We search for the biaxial strain in the (11-20) plane at which the strain normal to the plane of AlGaIn2O6 (P-6m2) reaches -0.962 % within 0.200 %, computing each run with PBEsol in VASP. We restrict the calculations to the settings -2, -1, +1 and +2 %, since the setup admits no others.

We start at -1 % and obtain 1.039 %. The current value is too high. Since a crystal that is stretched in a plane usually gets thinner across it, the search moves to +1 %, which gives -0.965 %. This lies within the tolerance, and the search ends after two runs.